## Searching crystals of space group C2/m for a target volume per atom

We look for a crystal among 14 crystals of space group C2/m with a volume per atom of 28.41 Å³. A result within 0.50 Å³ counts. Each candidate is calculated on its own with PBEsol in Quantum ESPRESSO 7.5. We already know the mean atomic mass for all candidates. The table shows these values.

| candidate | mean atomic mass (u) |
|---|---|
| ZrTe2 | 115.47 |
| TaAsO | 90.62 |
| Nb2WMo2 | 112.31 |
| NbO2 | 41.63 |
| Cu2P2Se7 | 67.44 |
| Ni3Sn2Sb2 | 93.86 |
| La4B2N5 | 58.84 |
| Zn2SbAsO7 | 39.95 |
| RbCu3S2 | 56.70 |
| Mn5S8 | 40.86 |
| ZrTi3N4 | 36.36 |
| SrCaNi4As4 | 66.22 |
| Sc5InN6 | 35.30 |
| ZrHf4TiN6 | 78.09 |

For crystals of space group C2/m, earlier results show that the mean atomic mass and the volume per atom mostly rise together. So a higher mean atomic mass points to a larger volume per atom. I chose candidates with this in mind. For Mn5S8, the first candidate, we get 14.56 Å³. This is too low. So we pick a crystal with a higher mean atomic mass: ZrTe2, with 115.47 u. It gives 28.52 Å³. It meets the target within the tolerance. The search needed two runs to find this crystal.